One of 8 crystals with the rock-salt structure with a longitudinal speed of sound of 10.013 km/s, within a tolerance of 0.300 km/s, is sought. The candidates are calculated in turn with optB88-vdW, using VASP.

For each candidate, the volume per atom has already been calculated. The values are given below.

| candidate | volume per atom (Å³) |
|---|---|
| HfC | 12.550 |
| YBi | 31.487 |
| ZrN | 12.133 |
| LaBi | 36.586 |
| HfB | 14.137 |
| TiN | 9.563 |
| ScBi | 27.183 |
| ScN | 11.427 |

For crystals with the rock-salt structure, a larger volume per atom has mostly been found to go with a lower longitudinal speed of sound in earlier results, and the choice of the next candidate is guided accordingly.

1. The search begins with ScBi, and its longitudinal speed of sound is found to be 3.679 km/s.
2. This result is too low, so a crystal with a smaller volume per atom is taken next: TiN, with a volume per atom of 9.563 Å³. It gives 9.998 km/s.

With this, the crystal that was sought has been found.